Here the search runs over crystals, not settings: 16 crystals that contain selenium, each calculated in turn with r2SCAN+rVV10 in VASP, until one has an effective hole mass of 0.365 mₑ within 0.020 mₑ. The crystal structures were relaxed beforehand with another method, PBE+D3(BJ). Each candidate's minimum direct gap is known from earlier calculations and is shown below.

| candidate | minimum direct gap (eV) |
|---|---|
| PtSn2SeS5 (P3m1) | 1.6 |
| PtSnSe2S2 (C2/m) | 1.1 |
| GaInSeS (P-3m1) | 1.0 |
| Bi4TeSe4O (Cm) | 0.4 |
| Sn3Se5S (P3m1) | 1.1 |
| ZrSn4Se10 (P-3m1) | 1.0 |
| W3MoSe8 (Imm2) | 1.3 |
| HfSnSe4 (P-3m1) | 1.3 |
| Bi2TeSe2 (R-3m) | 0.8 |
| W3MoSe4S4 (Pm) | 1.3 |
| W2MoSe2S4 (Cm) | 1.5 |
| Al2SeS (P6_3mc) | 2.7 |
| Hf2Se3S (Cm) | 0.7 |
| ZrSn4Se2S8 (P3m1) | 1.3 |
| WSeS (P6_3mc) | 1.8 |
| W2Se3S (P3m1) | 1.4 |

In earlier results for crystals that contain selenium, the effective hole mass mostly rises with the minimum direct gap, so a larger minimum direct gap points to a larger effective hole mass. This guides our choice.

First comes W2MoSe2S4: 0.666 mₑ. The result is above the target, so we move to a smaller minimum direct gap. The crystal Bi2TeSe2, at 0.8 eV, gives 0.148 mₑ. The result is below the target, so we move to a larger minimum direct gap. The crystal W3MoSe8, at 1.3 eV, gives 0.812 mₑ. Since the value is too high, the next candidate has a smaller minimum direct gap: GaInSeS with 1.0 eV, giving 0.281 mₑ. Too low. We pick a crystal with a larger minimum direct gap, PtSnSe2S2 (1.1 eV), and get 0.368 mₑ. So this is the crystal we wanted, found after five runs.